Search among crystals of three elements for a target minimum direct gap

This memo sets out a search among 12 crystals of three elements for a minimum direct gap of 1.91 eV within 0.30 eV, calculating one candidate at a time with G0W0@PBE in VASP 6.6.1. Structural relaxation was carried out separately, with PBE, prior to these calculations. For guidance, the mean atomic mass of each candidate, already known, is tabulated below.

```json
[
  {"candidate": "Ga2InN3", "structure": "P-3m1", "mean atomic mass (u)": 49.38},
  {"candidate": "AlGa3P4", "structure": "P-4m2", "mean atomic mass (u)": 45.01},
  {"candidate": "GaAl3N4", "structure": "P3m1", "mean atomic mass (u)": 25.84},
  {"candidate": "Mg2FeH6", "structure": "Fm-3m", "mean atomic mass (u)": 12.28},
  {"candidate": "LiInTe2", "structure": "I4/mcm", "mean atomic mass (u)": 94.24},
  {"candidate": "GaAlN2", "structure": "Pmn2_1", "mean atomic mass (u)": 31.18},
  {"candidate": "Na2LiF3", "structure": "P-3m1", "mean atomic mass (u)": 18.32},
  {"candidate": "GePb2O6", "structure": "C2", "mean atomic mass (u)": 64.78},
  {"candidate": "SnTeO4", "structure": "Cmmm", "mean atomic mass (u)": 51.72},
  {"candidate": "Li2HfN2", "structure": "P-3m1", "mean atomic mass (u)": 44.08},
  {"candidate": "CaTiO3", "structure": "P4mm", "mean atomic mass (u)": 27.19},
  {"candidate": "Li4BrCl3", "structure": "Cmmm", "mean atomic mass (u)": 26.75}
]
```

The selection draws on earlier results for crystals of three elements, in which a higher mean atomic mass has mostly been accompanied by a smaller minimum direct gap.

CaTiO3 was calculated first and gives 4.88 eV. Since the value is too high, the search moves to a higher mean atomic mass and takes Ga2InN3 (49.38 u), which yields 1.74 eV. That matches the target of 1.91 eV, so this is the crystal being looked for.